The question is what pressure brings the lattice parameter a of BaPd2P2 (P4/mmm) to 4.2061 Å, give or take 0.0010 Å. It is settled by PBEsol calculations in GPAW. No setting other than 0, 0.5, 1 and 2 GPa can be run.

At 0 GPa, the first calculation gives 4.2325 Å. 0.5 GPa is tried next because the value so far is too high and pressure usually shortens the lattice parameters. The result is 4.2254 Å. A straight line through the two latest points meets the target at roughly 1.86 GPa. Next is 2 GPa, the nearest available, giving 4.2055 Å. This lies close enough to the target of 4.2061 Å, and the search stops after three runs.